Screening films with (010) faces by ionisation energy

Our task is to find, among 9 films with (010) faces, a crystal with an ionisation energy of 4.749 eV, within 0.100 eV. Each candidate gets its own HSE06 calculation in VASP 6.6.1. We don't relax the structures in these runs. That step uses PBE, a different method, and happens first. Earlier calculations tell us the band gap of all the candidates. Let us write them down.

| candidate | crystal structure | film | band gap (eV) |
|---|---|---|---|
| Ge5Te3SeS(010) | Cm | 4.1 Å | 1.437 |
| Al4SbAsP2(010) | Cm | 10.1 Å | 1.343 |
| Na2S(010) | Pnma | 6.5 Å | 2.681 |
| Na2LaLuS4(010) | C2/m | 10.1 Å | 3.019 |
| GaIn2Sb3(010) | Imm2 | 13.8 Å | 0.855 |
| SiO2(010) | – | 9 Å, O at the surface | 3.230 |
| ZrSiN2O(010) | Cc | 8.6 Å | 3.668 |
| SrCO3(010) | Pnma | 10.3 Å | 5.196 |
| GaIn2SbAs2(010) | Imm2 | 13.1 Å | 1.069 |

Here the band gap helps us. For films with (010) faces, earlier results show that a larger band gap mostly means a higher ionisation energy, so we pick candidates accordingly.

The first candidate is SrCO3(010), which gives 7.276 eV. Too high. We move to a smaller band gap and take Ge5Te3SeS(010), whose band gap is 1.437 eV. It gives 5.230 eV. The result is above the target, so we go for a smaller band gap. With GaIn2Sb3(010), at 0.855 eV, we get 4.812 eV. This crystal meets 4.749 eV, and we need to look no further.